# Lattice parameter b of VNi4Mo (C2/m) as a function of share of Ni replaced by Co

Target: a lattice parameter b of 7.671 Å (tolerance 0.002 Å) for VNi4Mo (C2/m), adjusted through the share of Ni replaced by Co. Method: PET-OMat-S, UPET. The computed settings are restricted to 0, 25, 50, 75 and 100 %.

The initial calculation at 75 % yields 7.695 Å. Since the result exceeds the target and one run does not indicate the direction, a second calculation was made at 25 %. It yields 7.670 Å. 25 % yields 7.670 Å and thus satisfies the target of 7.671 Å. The search comprised two runs. Exactly 7.671 Å is expected at about 27.0 %, as interpolated between the runs.